**Dependence of the volume per atom of SnO2 (C2/m) on the share of Sn replaced by Zr and search for a target value**

For SnO2 (C2/m), the share of Sn replaced by Zr is sought at which a volume per atom of 14.9 Å³ is obtained, with a tolerance of 0.1 Å³. All runs were carried out with r2SCAN in the unnamed plane-wave code. Only the settings 0, 25, 50, 75 and 100 % could be sampled in the runs.

A first run at 25 % gives 14.3 Å³. As the value is too low and one run gives no indication of the direction to take, the calculation is repeated at 75 %, yielding 14.7 Å³. Since the last step was in the right direction but insufficient, the setting is moved on to 100 %, giving 14.9 Å³. This is within the tolerance of the target, 14.9 Å³, and the search was ended after three runs.